# Matching a wanted ionisation energy among films that contain oxygen

The task is to find, among 13 films that contain oxygen, one with an ionisation energy of 5.893 eV within 0.100 eV. The ionisation energy is calculated with PBEsol in VASP 6.6.1, candidate by candidate. Known mean nearest-neighbour distance of the candidates, from earlier calculations:

```
candidate	crystal structure	film	mean nearest-neighbour distance (Å)
HfVO4(100)	Cmmm	6.5 Å	1.872
Sr2ZrHfO6(100)	I4/m	11.5 Å	2.113
Mg3Zn2HgO6(100)	C2	9.8 Å	1.949
BAsO4(100)	I-4	9.0 Å	1.511
ZrO2(100)	P4_2/nmc	7.2 Å	2.012
GeO2(101)	rutile	9.7 Å	1.815
Zr2N2O(001)	Pnma	4.2 Å	1.967
Si2N2O(110)	–	9 Å, N at the surface	1.656
Ce2ZrO6(10-10)	P-3m1	6.5 Å	2.107
PbSO3(010)	P2_1/m	8.0 Å	1.734
SiO2(100)	I4_1/amd	3.5 Å	1.689
Mg3ZnO4(010)	C2/m	6.0 Å	1.994
Mg2Cd3O5(001)	–	12 Å, Mg at the surface	2.197
```

Earlier results for films that contain oxygen show that those with a larger mean nearest-neighbour distance mostly have a lower ionisation energy. This guides the choice. Si2N2O(110) comes first and gives 6.742 eV. The result is above the target, so the next candidate has a larger mean nearest-neighbour distance. GeO2(101), at 1.815 Å, gives 7.368 eV. GeO2(101) breaks the rule of thumb, moving the result away from the target. So mean nearest-neighbour distance is not all that counts, and the search goes on. Since the value is too high, we pick Ce2ZrO6(10-10), whose mean nearest-neighbour distance is larger at 2.107 Å. The result is 5.707 eV. Below target. The next candidate, ZrO2(100), has a smaller mean nearest-neighbour distance of 2.012 Å and gives 5.880 eV. With the target, 5.893 eV, met, this is the crystal sought. The search ends after four runs.